The aim was to find the biaxial strain in the (0001) plane at which the in-plane stress of Al8AsP7 (R3m) reached 1.99 GPa, within 0.20 GPa. This was determined by calculations with PET-OMAD-S in UPET 0.3.1. Calculations could be carried out only at -1.5, -0.75, +0.75 and +1.5 %.

At -0.75 %, the starting point, the result was -1.31 GPa.
It was known that more stretching needs more tensile stress. As the value was too low, +0.75 % was chosen next, and it gave 1.29 GPa.
A straight line through the last two runs reached the target at about +1.15 %. The nearest available setting, +1.5 %, gave 2.52 GPa.
+0.75 % and +1.5 % were neighbouring settings, and the target of 1.99 GPa lay between their results, but neither result was within the tolerance. The closer one came from +1.5 %, with 2.52 GPa. A straight line between the two results reached 1.99 GPa at about +1.18 %.